Here the task is to find which pressure gives LiI (rock salt) a band gap of 4.388 eV, within 0.001 eV, and PW91 calculations in Elk do the work. Before any of this, the structures had been relaxed with a different method, r2SCAN. Now, runs can be done at 0, 1, 2 and 3 GPa, but not at any other setting.

The first run is at 0 GPa, and it comes out at 4.292 eV. An extreme setting was tried first, and its value is too low. The search therefore moves to the remaining side, starting with 2 GPa, which yields 4.388 eV. So we have hit the target of 4.388 eV within the tolerance, and it took two runs in total.